The aim is to find the thickness of a film with (11-20) faces at which the mean nearest-neighbour distance of InAlN2 (P3m1) reaches 1.8956 Å, to within 0.0002 Å. Calculations with PET-MAD-S 1.6+D3(BJ) in UPET are used for this. The available settings are limited to 5, 6.6, 8.3 and 9.9 Å.

A first run at 9.9 Å yields 1.9142 Å. The search began at one end of the range, where the value came out too high. Moving to the only side left, 8.3 Å gives 1.9114 Å. Not yet far enough, so the search continues to 6.6 Å, which gives 1.8957 Å. That is close enough to 1.8956 Å, and the search finishes here.